**Which of the crystals of space group P4/nmm comes closest to the wanted maximum zone-centre phonon frequency without LO shift**

The goal is a maximum zone-centre phonon frequency without LO shift of 119 cm⁻¹, within 20 cm⁻¹, among 11 crystals of space group P4/nmm. The candidates are calculated one by one with PBEsol in the unnamed plane-wave code. Earlier calculations already give the bulk modulus of each candidate, as listed in the table below.

```
candidate   bulk modulus (GPa)
ThBi2                     71.9
Ag2AuPdSn2               110.2
TaSiP                    190.0
BaGa2                     30.2
ZrCoBC                   247.4
TiTa2N                   222.1
ThSb2                     81.0
TiNbN2                   317.4
HfTaN                    222.6
ThSO                     147.2
CaMgBiF                   45.6
```

Since earlier results for crystals of space group P4/nmm show that those with a higher bulk modulus mostly have a higher maximum zone-centre phonon frequency without LO shift, we let the bulk modulus guide which candidate comes next.

Starting with ThSb2, the maximum zone-centre phonon frequency without LO shift is 145 cm⁻¹. Because the result is too high, we choose ThBi2 next, whose bulk modulus of 71.9 GPa is lower. Its value is 118 cm⁻¹. With this result the search is complete, as this crystal is the one we set out to find.